# Ta2Nb3WC3N3 (P31m): finding the share of Nb replaced by Mo that gives a chosen mean nearest-neighbour distance

This section determines the share of Nb replaced by Mo at which Ta2Nb3WC3N3 (P31m) attains a mean nearest-neighbour distance of 2.1602 Å, with a tolerance of 0.0008 Å. All runs use PBEsol in VASP 6.6.1. Only the settings 0, 33.3, 66.7 and 100 % can be computed.

At 100 %, the calculation yields 2.1583 Å. The opening run sat at one end of the range of settings. Its value is too low. This leaves only the settings on one side. The search continues with 66.7 %, which yields 2.1603 Å. The result falls within the tolerance around the target. The search is complete after two runs. By interpolation, a value of precisely 2.1602 Å corresponds to about 68.4 %.